For AlInSbAs (Pmm2), we look for the strain along [001] under uniaxial stress at which the volume per atom comes to 28.609 Å³, within 0.020 Å³. Each run is a calculation with PBEsol in VASP 6.6.1. Calculations are available only at the following settings: 0, +1.2, +2.4 and +3.6 %.

The first run, at 0 %, gives 28.503 Å³. The value so far is too low. Since stretching a crystal usually gives it more volume, the next setting should lie on the side this indicates, so we try +2.4 %. It gives 28.723 Å³. A linear estimate from the last two runs puts the target at about +1.2 %. The nearest setting we can use is +1.2 %, and it gives 28.611 Å³. The search therefore ends after three runs, since the result is within the tolerance.